**Choosing from crystals of three elements on the basis of effective electron mass**

The task is to find, among 11 crystals of three elements, one with an effective electron mass of 0.44 mₑ to within 0.03 mₑ. Candidates are calculated one by one with r2SCAN in the unnamed plane-wave code.

The minimum direct gap of each candidate is known from earlier calculations and is listed below.

```
candidate         structure  minimum direct gap (eV)
Mg5ZnSe6             P4/mmm                    1.470
LaAlO3                 R-3c                    4.440
LiAsF6                  R-3                    6.784
K2PtCl4              P4/mmm                    2.191
ZrZnO3                  R-3                    4.516
Ca3Mg3N4               P2/m                    0.840
B6PN5                  P31m                    4.041
ZrSn3S8                R-3m                    1.084
Si4GeC5                P3m1                    3.266
KZnF3      cubic perovskite                    6.609
GaInS3             P6_3/mmc                    0.339
```

In earlier results for crystals of three elements, those with a larger minimum direct gap have mostly shown a larger effective electron mass. The search makes use of this.

The search begins with ZrZnO3, which gives 1.98 mₑ. The result exceeds the target. The next candidate is therefore GaInS3, whose minimum direct gap is smaller at 0.339 eV, and it yields 0.07 mₑ. A linear estimate from the last two results places the target near a minimum direct gap of 1.148 eV. The closest remaining candidate is ZrSn3S8, at 1.084 eV, which yields 0.46 mₑ. With the target of 0.44 mₑ met within the tolerance, the search ends here, after three runs, with this crystal.